## The biaxial strain in the (11-20) plane that gives Li2Mn3CdO8 (R-3m) a chosen in-plane stress

The target is an in-plane stress of 5.416 GPa for Li2Mn3CdO8 (R-3m), within 0.500 GPa. The setting to vary is biaxial strain in the (11-20) plane. Each run uses MACE-MPA-0 in MACE. The settings at which a calculation may be performed are restricted to -3, -1.5, +1.5 and +3 %.

At +1.5 %, the first run yields 2.698 GPa. So far the result was too low. It is known that more stretching needs more tensile stress. That pointed to +3 % as the next setting. The run gave 5.167 GPa. This is within the tolerance. The search ends here.